Finding the biaxial strain in the (001) plane at which YSc4In3N8 (Pm) has the required band gap

Calculations with PBEsol in VASP serve to determine the biaxial strain in the (001) plane at which YSc4In3N8 (Pm) reaches a band gap of 0.844 eV, within 0.009 eV. The accessible settings are limited to -1.6, -0.8, 0, +0.8 and +1.6 %, and no intermediate values can be run.

At 0 %, the first run gives 0.905 eV. This is too high, and one run does not show which way to go, so a second run is made at +1.6 %. It gives 0.961 eV. Using a straight line through the last two runs, the estimate is about -1.74 %. The nearest setting, -1.6 %, yields 0.789 eV. The last two runs, joined by a straight line, put the target near -0.58 %. -0.8 % is the closest available setting and gives 0.849 eV. This is within the tolerance of the target, and the search ends.

In order of execution, the runs discussed so far are summarized below.

| strain (%) | band gap (eV) |
|---|---|
| 0 | 0.905 |
| 1.6 | 0.961 |
| -1.6 | 0.789 |
| -0.8 | 0.849 |